The task is to find the pressure at which SeC2S2N2 (Pnma) has a lattice parameter c of 4.18 Å, within 0.01 Å. I use r2SCAN+D4 in the unnamed plane-wave code for the calculations. I can only run the calculations at 0, 0.5, 1 and 1.5 GPa, so the answer must be picked from these settings.

At 0 GPa, the first result is 4.34 Å. The current result is too high. I use the fact that pressure usually shortens the lattice parameters to choose the side, and run 0.5 GPa. The result is 4.27 Å.

Drawing a straight line through the last two results, I expect the target near 1.14 GPa. I run the closest available setting, 1 GPa, and get 4.21 Å. The last step went the right way but not far enough, so I go further, to 1.5 GPa. This gives 4.17 Å. This is within the tolerance of the target, so I stop here after four runs.